### A target bulk modulus sought across crystals that contain indium

The aim is to identify, among 11 crystals that contain indium, a crystal whose bulk modulus is 64 GPa to within 6 GPa. Candidates are calculated one after another with PET-MAD-S 1.6+D3(BJ) using UPET 0.3.1. The mean nearest-neighbour distance of each candidate is known from earlier calculations and is listed below.

```
candidate,structure,mean nearest-neighbour distance (Å)
In4Se3S,Pmn2_1,2.60
InS,C2/m,2.53
AlGaIn2As4,Pmm2,2.50
InS,Pnnm,2.52
Y2ScInN4,I-4m2,2.31
Ga2InSbAs2,P3m1,2.53
In5As3P2,Imm2,2.57
AlInO3,R32,1.96
YAl6GaIn4N12,P1,1.94
AlGa3In2AsP5,P1,2.39
ZnIn4CdSe8,C2,2.54
```

For crystals that contain indium, earlier results indicate that mean nearest-neighbour distance and bulk modulus mostly move in opposite directions. Candidates with a larger mean nearest-neighbour distance are therefore expected to have a lower bulk modulus.

Calculated first, In4Se3S has a bulk modulus of 29 GPa.

This result is too low. A crystal with a smaller mean nearest-neighbour distance is therefore next. This is AlGaIn2As4, with a mean nearest-neighbour distance of 2.50 Å. It gives 63 GPa.

The result is close enough to 64 GPa, so this is the crystal that was looked for. The search took two runs.